Question for this entry: at which share of Se replaced by S does the band gap of GeSe2 (Ibam) come to 1.6 eV (within 0.1 eV)? I answer it with r2SCAN+D3(BJ) runs in GPAW 26.7.0. I used structures relaxed beforehand with PBE+D3(BJ). For this, I am restricted to runs at 0, 25, 75 and 100 %.

Starting at 25 %, I get 1.1 eV. Below target. One run is not enough to choose a direction, so next is 75 %, giving 1.6 eV. That matches 1.6 eV within tolerance. Done.